Band gap of LiNbCl6 (R-3) as a function of strain along [0001] under uniaxial stress

The target is a band gap of 1.90 eV for LiNbCl6 (R-3), with a tolerance of 0.01 eV. The setting varied is strain along [0001] under uniaxial stress, and each point is calculated with LDA in VASP. The crystal structures had been relaxed with PBEsol before these calculations. The accessible settings are limited to -2.4, -1.6, -0.8 and 0 %.

We start at 0 % and obtain 1.96 eV.

Too high a value from the first run, made at the outermost setting, leaves one side to search. Running -1.6 % next yields 1.90 eV. This is within the tolerance, so the search ends after two runs.